Here's the question. We have 11 crystals that contain tantalum. Which one has a formation energy of −0.4967 eV/atom, within 0.0700 eV/atom? We calculate the formation energy with r2SCAN in the unnamed code, one candidate at a time. The table lists the mean atomic mass for each candidate. We have those numbers already.

\begin{tabular}{lrr}
\hline
candidate & structure & mean atomic mass (u) \\
\hline
Li2TaNbO6 & R3 & 38.37 \\
TaCu2W & Heusler & 122.97 \\
TaMoCN & P-6m2 & 75.73 \\
TaCu2 & Immm & 102.68 \\
Ta3Co7Mo3 & R3m & 95.63 \\
HfTaNb2N4 & P-6m2 & 75.16 \\
TaAg5 & C2/m & 120.05 \\
TiTaAl5W & P4/mmm & 68.45 \\
TaSi2 & P6\_222 & 79.04 \\
TaSi7C8 & R3m & 29.60 \\
TaW7 & P-4m2 & 183.48 \\
\hline
\end{tabular}

Earlier results on crystals that contain tantalum tell us something. Mean atomic masses and formation energies mostly rise together there. A higher mean atomic mass points to a higher formation energy. That guides the search.

For TaCu2, the formation energy is 0.1448 eV/atom. That's our starting point. Above target. Next is HfTaNb2N4, whose mean atomic mass is lower, at 75.16 u. We get −1.4110 eV/atom. The straight line through the last two results hits the target near 91.33 u in mean atomic mass. Of the crystals left, Ta3Co7Mo3 is nearest, with 95.63 u. It comes out at −0.0427 eV/atom. Linear estimate: a mean atomic mass of about 88.84 u. Closest remaining: TaSi2, at 79.04 u. Value: −0.4586 eV/atom. This crystal fits. The search ends here.